Here we search for the pressure that gives SiGe2 (Imm2) a minimum direct gap of 0.93 eV, to within 0.01 eV. The calculations are done with LDA, using CP2K 2026.2. Before we look for an answer, keep in mind that calculations can only be run at a fixed set of settings, namely 0, 2, 4 and 8 GPa.

The search starts at 0 GPa, where the result is 1.04 eV. A value that is too high at an extreme setting narrows the search a good deal: only the settings on one side are left. Following this, we move on to 4 GPa. The calculation gives 0.98 eV. The last two runs define a straight line, and that line reaches the target near 7.3 GPa. The closest setting on offer is 8 GPa. It gives 0.92 eV. With 0.92 eV at 8 GPa, we have met the target of 0.93 eV. The search took three runs.